This part concerns W3MoS8 (Imm2). Using PET-MAD-S 1.6+D3(BJ) calculations in UPET 0.3.1, I search for the share of S replaced by O at which its lattice parameter c is 4.98 Å, give or take 0.03 Å. For this question I am limited to the settings 0, 25, 50, 75 and 100 %, and I cannot place runs between them.

My first calculation was at 25 %. The result is 5.30 Å. This is too high. One run does not tell me which direction to go, so I made a second run at 50 %, which gives 5.09 Å.

The result is still short of the target, so I went further, to 100 %. The result there is 4.85 Å. From a straight line through the two most recent points, the target should be near 73 %. Running at 75 %, the closest available setting, gives 4.98 Å. This result lies within the tolerance, and I ended the search at this point.

The table below lists all the runs I have described so far, in the order I made them.

```json
[
  {"share replaced (%)": 25, "c (Å)": 5.30},
  {"share replaced (%)": 50, "c (Å)": 5.09},
  {"share replaced (%)": 100, "c (Å)": 4.85},
  {"share replaced (%)": 75, "c (Å)": 4.98}
]
```